# Si4SnC5 (Imm2): biaxial strain in the (001) plane required for a target band gap

At what biaxial strain in the (001) plane does the band gap of Si4SnC5 (Imm2) come to 1.52 eV, within 0.01 eV? This is settled by calculations with GFN1-xTB in tblite 0.8.0. Runs could be performed at -4.5, -3, -1.5 and 0 % and at no other settings.

Starting at 0 %, the result is 1.81 eV.

The value from the first run, made at an extreme setting, exceeds the target. With the search thus confined to one side, -1.5 % follows and gives 1.73 eV.

Drawn through the last two runs, a straight line meets the target at about -5.4 %. The next run is at -4.5 %, the nearest setting, and gives 1.52 eV.

This is close enough to the target, and three runs suffice.

The following table gives all runs in the order of their execution.

| strain (%) | band gap (eV) |
|---|---|
| 0 | 1.81 |
| -1.5 | 1.73 |
| -4.5 | 1.52 |